Goal: a band gap of 2.206 eV, within 0.100 eV, among 12 crystals that contain gallium. One candidate per run, calculated with HSE06@PBE in GPAW 26.7.0. Geometries were relaxed with PBE in a preceding step. The following table gives the mean atomic mass of every candidate, known in advance.

<table>
<tr><th>candidate</th><th>structure</th><th>mean atomic mass (u)</th></tr>
<tr><td>GaPSe4</td><td>I-4</td><td>69.43</td></tr>
<tr><td>AlGaIn2P4</td><td>Pc</td><td>56.28</td></tr>
<tr><td>AlGaBN3</td><td>C222_1</td><td>24.92</td></tr>
<tr><td>Al2GaBAs4</td><td>Cm</td><td>54.27</td></tr>
<tr><td>AlGaAu2S4</td><td>I-4</td><td>77.36</td></tr>
<tr><td>YGa6InN8</td><td>P-42m</td><td>45.88</td></tr>
<tr><td>AlGaO3</td><td>C2/m</td><td>28.94</td></tr>
<tr><td>GaInP2</td><td>Pmn2_1</td><td>61.62</td></tr>
<tr><td>YGaH2O4</td><td>Pm</td><td>28.08</td></tr>
<tr><td>AlGaO3</td><td>I4/mcm</td><td>28.94</td></tr>
<tr><td>Ga2AsP</td><td>Pmn2_1</td><td>61.34</td></tr>
<tr><td>AlGa3In2P6</td><td>Cm</td><td>54.30</td></tr>
</table>

For crystals that contain gallium, the band gap is mostly smaller where the mean atomic mass is higher, according to earlier results. The next candidate is chosen on this basis.

The first candidate is AlGaIn2P4, with a band gap of 1.752 eV.

To raise the result, Al2GaBAs4 is tried, with a lower mean atomic mass of 54.27 u. It gives 0.650 eV.

The step to Al2GaBAs4 led away from the target, which shows that mean atomic mass is only a rough guide. The search proceeds. Next, with a lower mean atomic mass: AlGaO3 (C2/m) (28.94 u), giving 4.846 eV.

From a straight line through the last two runs, the target lies near a mean atomic mass of 44.88 u. YGa6InN8 (45.88 u) is nearest among the rest and gives 2.202 eV.

This crystal is the match, found after four runs.